Which of 10 crystals that contain iodine has an effective electron mass of 0.37 mₑ, within 0.01 mₑ? The effective electron mass is calculated for one candidate at a time with WC in FLEUR MaX-R8.1. All calculations start from structures that were relaxed earlier with PBEsol.

The following values of band gap come from earlier calculations on the candidates.

| candidate | structure | band gap (eV) |
|---|---|---|
| Cu4ICl3 | P-43m | 0.581 |
| K4I3Cl | Im-3m | 3.536 |
| Li3ICl2 | I4/mmm | 4.433 |
| Rb4IF3 | Pm-3m | 4.437 |
| Cs2RbI3 | I4/mmm | 3.909 |
| K4IBr2Cl | I4/mmm | 3.854 |
| CsKIBr | P4mm | 4.013 |
| NaI | rock salt | 3.619 |
| Tl2ICl | Amm2 | 1.440 |
| Rb4I3F | Pm-3m | 3.573 |

Among crystals that contain iodine, a larger band gap has mostly gone together with a larger effective electron mass in earlier results. The search uses this as a guide.

We start with K4I3Cl. Its effective electron mass comes out as 0.31 mₑ.

The result lies below the target, which points to a larger band gap. The next candidate is Rb4IF3, with 4.437 eV, and it gives 0.47 mₑ.

Assuming a linear relation through the last two results, the target corresponds to a band gap of about 3.874 eV. The remaining candidate closest to this is K4IBr2Cl, with a band gap of 3.854 eV, and it yields 0.33 mₑ.

From the last two points, a straight line suggests a band gap of about 4.021 eV. Among those left, CsKIBr is closest at 4.013 eV. Its result is 0.36 mₑ.

The result matches the target of 0.37 mₑ within the tolerance, and this crystal is the one sought. The search ends after four runs.